Using PBE+D3(BJ) in VASP, we look for the biaxial strain in the (0001) plane at which NbSe2 (CdI2 type) has a density of 6.874 g/cm³, give or take 0.008 g/cm³. The workflow can run calculations only at -1.5, -1, -0.5 and 0 %.

A first run at -1 % yields 6.822 g/cm³. So far the result is too low, and stretching a crystal usually lowers its density. The search therefore moves to -1.5 %, on the side that corrects this, and obtains 6.874 g/cm³. With that, the target is reached within the tolerance and the workflow stops.